We look for the strain along [010] under uniaxial stress that gives W2MoO9 (Cmmm) a volume per atom of 15.308 Å³, to within 0.020 Å³. Each run is a PBE calculation in VASP 6.6.1. For this search, the available settings are -1.5, -0.75, 0, +0.75 and +1.5 %. Values in between cannot be calculated.

The first run, at 0 %, gives 15.343 Å³. Here the result is too high. It is known that stretching a crystal usually gives it more volume. Following this, we try −1.5 %. It yields 15.175 Å³. Between −1.5 % and 0 % the target is crossed. So the next run is at −0.75 %. It gives 15.259 Å³. At this point the search stops. Neither −0.75 % nor 0 % is within the tolerance, although 15.308 Å³ lies between their results. The two are neighbours. Closest is 0 %, with 15.343 Å³. Interpolating linearly gives about −0.31 % for the target.